Finding a match for a given maximum atomic spin moment in crystals of space group Pmmm

This memo tracks a search over 14 crystals of space group Pmmm. Target maximum atomic spin moment: 2.795 μB, within 0.070 μB. Runs use PBE in the unnamed plane-wave code, one crystal at a time.

From earlier calculations, the volume per atom of every candidate is known. It is listed below.

```
candidate   volume per atom (Å³)
Co2PdPt                   13.442
Fe3Co4Ni5                 11.108
Fe3Co4Pd5                 13.212
Mn2AuPd                   15.248
MnCoNiPd                  12.704
Fe2PdPt                   13.949
BaSrZrMnO6                13.183
Cr3FeC4                    8.501
VMnB4                      7.711
MnCoPdPt                  13.927
Fe2Ni5Cu                  11.280
MnMoB4                     8.300
FeCoPd2                   13.621
Fe6Co5Ni                  11.522
```

In earlier results for crystals of space group Pmmm, volume per atom and maximum atomic spin moment mostly rise together. A larger volume per atom points to a larger maximum atomic spin moment. The next candidate is picked on that basis.

Start: MnMoB4, with a maximum atomic spin moment of 2.225 μB. Too low, so we look for a larger volume per atom. Fe3Co4Ni5 has 11.108 Å³. It gives 2.781 μB. This is the crystal in question, and the search is done.